The aim is to find the biaxial strain in the (0001) plane that brings the mean nearest-neighbour distance of KZn2BCl2O3 (R32) to 1.905 Å within 0.001 Å, using PBEsol calculations performed in VASP. The available runs are restricted to the settings -1.6, -0.8, 0, +0.8 and +1.6 %.

The initial run is made at 0 % and gives 1.896 Å.

It is known that stretching a crystal usually moves its atoms apart. With the present value too low, the appropriate next setting is +0.8 %, and it gives 1.901 Å.

A linear estimate from the last two runs places the target near +1.44 %. The closest setting available, +1.6 %, yields 1.906 Å.

This lies within the tolerance, and the search is complete after three runs.